Among 11 crystals that contain sulfur, the aim is to find one with a band gap of 1.215 eV, within 0.040 eV, calculating one candidate at a time with HSE06@PBE in GPAW. All calculations start from structures relaxed earlier with PBE+D3(BJ). For all candidates, the known mean atomic mass is given in the following table.

```json
[
  {"candidate": "Pt2SnS6 (P-31m)", "mean atomic mass (u)": 77.91},
  {"candidate": "As2Se3S11 (P-1)", "mean atomic mass (u)": 46.21},
  {"candidate": "AlInS3 (Cm)", "mean atomic mass (u)": 47.60},
  {"candidate": "WMo2Se3S3 (Cm)", "mean atomic mass (u)": 78.76},
  {"candidate": "SiSeS (Pban)", "mean atomic mass (u)": 46.37},
  {"candidate": "Zr2HfSeS5 (P3m1)", "mean atomic mass (u)": 66.69},
  {"candidate": "Mo4Se7S (P3m1)", "mean atomic mass (u)": 80.72},
  {"candidate": "Mo2Se3S (P2/m)", "mean atomic mass (u)": 76.81},
  {"candidate": "HfSn3Se4S4 (Pm)", "mean atomic mass (u)": 81.56},
  {"candidate": "Mo2Te2SeS (P3m1)", "mean atomic mass (u)": 93.02},
  {"candidate": "SbAsS2I2 (P2_1/m)", "mean atomic mass (u)": 85.77}
]
```

As earlier results for crystals that contain sulfur show, those with a higher mean atomic mass tend to have a smaller band gap, which serves as a guide in choosing candidates. Starting with Mo4Se7S, the calculation gives 1.031 eV. Next comes Mo2Se3S, chosen for its lower mean atomic mass of 76.81 u because the last result was too low, and it yields 1.119 eV. With the value too low, Zr2HfSeS5 follows, having a lower mean atomic mass of 66.69 u. It gives 1.194 eV. This crystal is therefore the one that was sought.